Screening crystals that contain thallium for a target density

To find which of 9 crystals that contain thallium came to a density of 5.909 g/cm³, within 0.200 g/cm³, candidates were calculated singly in VASP with PBE. The candidates are listed below with their known mean atomic mass.

| candidate | mean atomic mass (u) |
|---|---|
| TlAu3O2 (P-3m1) | 138 |
| Y2InTlSe2O2 (Pmm2) | 86 |
| Mg2AlTl (F-43m) | 70 |
| TlNiO3 (R3c) | 62 |
| In4Tl4I3Br4Cl (I4mm) | 126 |
| Ga2TlP3 (I-4m2) | 73 |
| Lu2ScTl9 (P-3m1) | 186 |
| Tl3AsS3 (R3m) | 112 |
| InTlCu2Se2S2 (P-4) | 84 |

Earlier results for crystals that contain thallium showed that those with a higher mean atomic mass mostly had a higher density, and this guided the choice of candidates. For the first candidate, Lu2ScTl9, the result was 11.654 g/cm³. Too high. The search moved to a lower mean atomic mass and chose InTlCu2Se2S2, at 84 u, which gave 5.726 g/cm³. This was the crystal sought, and the search ended after two runs.